Sc2SiGeO7 (Cm): biaxial strain in the (001) plane required for a specified band gap

Target: a band gap of 4.547 eV for Sc2SiGeO7 (Cm), within 0.008 eV. Setting varied: biaxial strain in the (001) plane. Each run is calculated with PBEsol in the unnamed code. Calculations can be performed at -1.6, -0.8, 0, +0.8 and +1.6 % only.

A first calculation at -1.6 % gives 4.590 eV. With the first run at an end of the range and its value too high, only one direction is left to explore. The workflow continues with 0 %: 4.507 eV. Drawing a straight line through the last two results puts the target near -0.77 %. The next run uses -0.8 % and gives 4.550 eV. This value is close enough to the target, and the search stops here.

The complete sequence of runs, as performed, is given in the table that follows.

```
strain (%)	band gap (eV)
-1.6	4.590
0	4.507
-0.8	4.550
```